## Looking through crystals of 5 elements for a given formation energy

The goal is a formation energy of -0.3496 eV/atom, with a tolerance of 0.0500 eV/atom, among 10 crystals of 5 elements. We work through them one by one with PBEsol calculations in the unnamed code.

The table below lists the volume per atom for every candidate, taken from earlier calculations.

| candidate | structure | volume per atom (Å³) |
|---|---|---|
| Al2GaIn2Sb4As | C2 | 29.723 |
| Cs2LiGaH4F2 | C2/m | 15.841 |
| CoPdIrRuSi8 | Pmm2 | 14.476 |
| Na4AgAu3Te2Se2 | Fmm2 | 22.811 |
| Zn2CdHgSeS3 | Pm | 22.759 |
| Li4Hg2SiGeO8 | Pm | 11.530 |
| Al3GaSbAs2P | Cm | 23.583 |
| YSc3Al4In4N12 | P3m1 | 10.963 |
| NaLi2Lu3Rh3Sb3 | Imm2 | 17.541 |
| LiNb2AgN3F3 | C2 | 12.884 |

Among crystals of 5 elements, a larger volume per atom has mostly gone with a higher formation energy in earlier results, so we can use the volume per atom as a guide.

The first candidate is Na4AgAu3Te2Se2, which gives -0.4423 eV/atom. The value is below the target, so we move to Al3GaSbAs2P, with its larger volume per atom of 23.583 Å³. It gives -0.3301 eV/atom. Since the result is within the tolerance of the target value, this is the crystal we wanted.